Selecting one of the crystals of space group Cm that contain arsenic by its estimated Vickers hardness

Calculations with PET-OMAD-S in UPET are run on 15 crystals of space group Cm that contain arsenic, one after the other, until one has an estimated Vickers hardness of 3.5 GPa within 0.3 GPa. Earlier calculations give the volume per atom for each candidate. These values are listed below.

| candidate | volume per atom (Å³) |
|---|---|
| Ga3In3Sb2AsP3 | 25.788 |
| Al4GaSb4As | 27.726 |
| AlGa3SbAs3 | 24.159 |
| Al2In3SbAs4 | 27.200 |
| Al6AsP5 | 20.843 |
| In6SbAs5 | 29.260 |
| GaB4As5 | 15.107 |
| Ga6AsP5 | 20.511 |
| In6AsP5 | 25.863 |
| Ga4SbAsP2 | 22.674 |
| In5AsP4 | 25.944 |
| Al5Ga2As6P | 22.476 |
| AlGaIn2As3P | 24.700 |
| Ga5InAs3P3 | 22.246 |
| B6AsP5 | 11.867 |

For crystals of space group Cm that contain arsenic, a larger volume per atom mostly goes with a lower estimated Vickers hardness. The choice of candidate follows this.

Al2In3SbAs4 is calculated first. The estimated Vickers hardness is 4.1 GPa. This is too high. A crystal with a larger volume per atom is next: Al4GaSb4As, with 27.726 Å³. It gives 4.5 GPa. This goes against the rule of thumb: Al4GaSb4As moved the value away from the target. So the volume per atom alone does not decide it. We continue. To bring the value down, a crystal with a larger volume per atom is chosen. This is In6SbAs5 (29.260 Å³), which gives 3.7 GPa. This crystal matches the target. No further candidates are needed.